Calculations with PET-OMAD-S in UPET 0.3.1 are used to track down the strain along [0001] under uniaxial stress at which the transverse strain of Si3Ge3N8 (R3) comes to -0.31 %, allowing a margin of 0.03 %. Runs are available at -1.5, -0.75, +0.75 and +1.5 % and at no other settings.

A first calculation at -1.5 % yields 0.29 %. It is known that a crystal that is stretched in one direction usually shrinks across it. Since the value found so far is too high, the search shifts accordingly to +0.75 %, where the result is -0.16 %.

On a linear estimate, the target lies at about +1.50 %. The nearest setting that can be used is +1.5 %, and it gives -0.32 %. This result is close enough to the target of -0.31 %, and the search stops.